## Films with (010) faces that contain arsenic: screening by electron affinity

10 films with (010) faces that contain arsenic. Looking for an electron affinity of 4.0 eV (within 0.1 eV). One calculation per candidate, HSE06@PBE in GPAW 26.7.0. Crystal structures: relaxed with LDA first. The values here were calculated on those.

The table lists the band gap for each candidate. These values come from earlier calculations.

| candidate | crystal structure | film | band gap (eV) |
|---|---|---|---|
| AlIn2As2P(010) | Cm | 8.2 Å | 1.93 |
| AlIn3As4(010) | Cm | 6.3 Å | 0.87 |
| GaIn2AsP2(010) | Imm2 | 18.3 Å | 1.60 |
| AlGa2In2As5(010) | Cm | 6.1 Å | 0.85 |
| Al2In2As3P(010) | Cm | 6.1 Å | 0.97 |
| GaAlAs2(010) | Cm | 9.9 Å | 2.01 |
| GaAl3As4(010) | Cm | 8.0 Å | 2.28 |
| AlGa4As5(010) | Cm | 4.0 Å | 2.30 |
| Ga2InAs3(010) | Imm2 | 18.3 Å | 1.23 |
| Ga3AlAs4(010) | Cm | 4.0 Å | 2.52 |

We pick using a trend seen before in films with (010) faces that contain arsenic. Those with a larger band gap mostly have a smaller electron affinity. The trend is not assumed beyond films with (010) faces that contain arsenic. Run 1 is AlGa4As5(010). Its electron affinity comes out at 3.4 eV. Too low a result points to a smaller band gap, and GaIn2AsP2(010), at 1.60 eV, is calculated next, yielding 3.7 eV. Linear estimate: band gap near 0.90 eV. Nearest remaining candidate is AlIn3As4(010), at 0.87 eV. Got 4.5 eV. Linear estimate for band gap: 1.33 eV. Ga2InAs3(010) is closest among those left, with 1.23 eV. Value 4.0 eV. This is the one. We stop here.